# Search over the strain along [1-100] under uniaxial stress for a desired density of YB2 (P6/mmm)

We want to find the strain along [1-100] under uniaxial stress at which YB2 (P6/mmm) has a density of 5.11 g/cm³, allowing a tolerance of 0.01 g/cm³. The calculations use PBEsol in ABINIT. The calculations are restricted to the following settings: -1.5, -0.75, 0, +0.75 and +1.5 %.

We begin at 0 %, which yields 5.17 g/cm³. With the value too high, the choice of the next setting follows from the fact that stretching a crystal usually lowers its density. Accordingly, +1.5 % is tried next, and it yields 5.11 g/cm³. This is within the tolerance, and the search ends with two runs in total.